We look among 8 crystals of space group P3m1 for one with a degree of spin polarisation near the Fermi level of 51.59 %, within 2.00 %. Each candidate is calculated separately with PBEsol in VASP 6.6.1.

Earlier calculations give the mean nearest-neighbour distance of each candidate, as listed in the table below.

```
candidate  mean nearest-neighbour distance (Å)
CrMoCN                                   2.066
CoIrRu                                   2.553
LaTiO3                                   2.148
CoRhRu                                   2.537
Zn3CuO4                                  1.957
CoNiRu                                   2.482
FeMoBiP                                  2.418
FeMoSbP                                  2.381
```

Previous results for crystals of space group P3m1 indicate that the degree of spin polarisation near the Fermi level is mostly lower when the mean nearest-neighbour distance is larger. That helps us choose among the candidates.

The first calculation, for CoRhRu, gives 15.08 %. The result is below target, so LaTiO3, with a smaller mean nearest-neighbour distance of 2.148 Å, is next. It gives 97.89 %. Fitting a straight line to the last two results points to a mean nearest-neighbour distance of about 2.365 Å. The nearest candidate left is FeMoSbP with 2.381 Å, and we find 52.94 %. This crystal matches the target of 51.59 %, and the search ends after three runs.